Task: find, among 12 crystals that contain copper, a crystal whose volume per atom is 31.807 Å³ (tolerance 0.800 Å³). Method: PBE+D3(BJ), program: VASP, one candidate per run. The mean atomic mass is already known for each candidate and is listed below.

| candidate | mean atomic mass (u) |
|---|---|
| Cu2BiSbO4 (P2_1/m) | 65.23 |
| CuSO3 (P2_1/m) | 28.72 |
| InCuI4 (P3m1) | 114.33 |
| Cu3Au (Cu3Au type) | 96.90 |
| InCuI4 (R-3m) | 114.33 |
| NbCuSe2O7 (Cmcm) | 38.76 |
| CuH4C5SN3 (P2_1) | 14.41 |
| MgCu2 (cubic Laves) | 50.47 |
| CuSbP2Se6 (P-31c) | 72.11 |
| CuSe (Cmcm) | 71.26 |
| InCuTe2 (P-4m2) | 108.39 |
| GaCuTeS (Pm) | 73.23 |

Among crystals that contain copper, a higher mean atomic mass has mostly gone with a larger volume per atom in earlier results. The search uses this as a guide.

The first candidate is CuSO3. Its volume per atom comes out at 12.121 Å³. To raise the result, InCuI4 (P3m1) is taken next, with a higher mean atomic mass of 114.33 u. It gives 31.530 Å³. The tolerance is met, and the search ends with this crystal.